Among 9 films that contain titanium, a crystal with a work function of 3.487 eV, within 0.060 eV, was sought by calculating the work function of one candidate after another with PBEsol in Quantum ESPRESSO.

Values of the mean nearest-neighbour distance from earlier calculations are available for all candidates and are given in the table.

| candidate | crystal structure | film | mean nearest-neighbour distance (Å) |
|---|---|---|---|
| TiNbN2(001) | I4_1/amd | 6.4 Å | 2.0683 |
| TiSi(010) | – | 8 Å, Ti at the surface | 2.6168 |
| TiN(110) | rock salt | 5.9 Å | 1.9971 |
| TiWGe(10-10) | P-62m | 18.2 Å | 2.5547 |
| Ti2Cr3Mo5(010) | – | 11 Å, Ti at the surface | 2.5708 |
| TiAu2(110) | I4/mmm | 12.1 Å | 2.7520 |
| HfTiN2(10-10) | P-3m1 | 5.3 Å | 2.0777 |
| TiCrN2(110) | P4/mmm | 8.3 Å | 2.0158 |
| TiNb3Al2Ru6(10-10) | P-3m1 | 7.5 Å | 2.5363 |

For films that contain titanium, earlier calculations indicate that the work function is mostly larger where the mean nearest-neighbour distance is larger. The search made use of this. A calculation for TiNbN2(001), the first candidate, yields 2.966 eV. Since the value falls short of the target, the next candidate is TiNb3Al2Ru6(10-10), whose mean nearest-neighbour distance is larger at 2.5363 Å. Its result is 4.099 eV. The value being too high, the search turns to HfTiN2(10-10), which has a smaller mean nearest-neighbour distance (2.0777 Å). Its calculated value is 4.021 eV. The search ended without a match. Taken together, the results and the rule that guided the search place the sought crystal at a mean nearest-neighbour distance between 2.0683 Å and 2.0777 Å, yet none of the remaining candidates falls within that interval. The closest value obtained was that of TiNbN2(001), at 2.966 eV.